From 8 crystals that contain manganese, a crystal with a band gap of 2.8 eV, within 0.2 eV, was sought. Each candidate was calculated individually with r2SCAN0 in VASP 6.6.1. Structural relaxation had been carried out beforehand with rev-vdW-DF2, and those structures were used without change. For all candidates, the mean atomic mass had been determined previously. The values are listed below.

| candidate | structure | mean atomic mass (u) |
|---|---|---|
| MnPO3 | C2/m | 27 |
| Mn2P2Se3S3 | R3 | 50 |
| MnBi2Te4 | R-3m | 140 |
| MnCl2 | C2/m | 42 |
| MnBi2S4 | R-3m | 86 |
| MnPTe3 | C2/m | 94 |
| MnPS3 | C2/m | 36 |
| MnPSe3 | C2/m | 65 |

Candidates were selected using the trend found earlier for crystals that contain manganese: a higher mean atomic mass mostly came with a smaller band gap.

For MnCl2, the first crystal calculated, the result was 6.4 eV. The value was above the target. A crystal with a higher mean atomic mass, MnPTe3 at 94 u, was calculated next and yielded 0.0 eV. According to a linear estimate, the target corresponded to a mean atomic mass of about 71 u. The next candidate was MnPSe3 (65 u), which gave 2.9 eV. This value agreed with the target of 2.8 eV within the tolerance, and the crystal was taken as the one sought.